## Finding the biaxial strain in its plane that gives WSeS (single layer) a chosen maximum zone-centre phonon frequency without LO shift

Here the task is to find the biaxial strain in its plane that brings the maximum zone-centre phonon frequency without LO shift of WSeS (single layer) to 406 cm⁻¹, with a tolerance of 1 cm⁻¹. The runs are done with PBEsol in VASP. For this question I work with the settings -1.5, 0, +1.5 and +3 % only, because those are the ones at which a run can be done.

Starting at 0 %, I find 419 cm⁻¹.

Too high, then. I do not yet know which way to move, so I try +3 %, which gives 406 cm⁻¹. This is close enough to the target of 406 cm⁻¹, and the search ends after two runs.